This search covers 10 crystals of two elements. The target is a mean nearest-neighbour distance of 2.33 Å, within 0.06 Å, calculated with TPSS in VASP 6.6.1 for one candidate at a time. Each candidate's mean atomic mass is known beforehand and given in the table.

| candidate | mean atomic mass (u) |
|---|---|
| GeC7 (Cm) | 19.6 |
| LiAl (Fd-3m) | 17.0 |
| GaP (wurtzite) | 50.3 |
| CoS (NiAs type) | 45.5 |
| TlI (CsCl type) | 165.6 |
| TiAl (Pmma) | 37.4 |
| KBi2 (cubic Laves) | 152.4 |
| NbB2 (P6/mmm) | 38.2 |
| Si3Sn (P-4m2) | 50.7 |
| CdTe (wurtzite) | 120.0 |

Within crystals of two elements, earlier data show that crystals with a higher mean atomic mass mostly also have a larger mean nearest-neighbour distance. This is used to direct the search.

Starting with KBi2, the result is 3.58 Å.

Since the result is too high, CoS is chosen next for its lower mean atomic mass of 45.5 u. The result is 2.31 Å.

With the target at 2.33 Å, this result is close enough, and the search concludes with this crystal.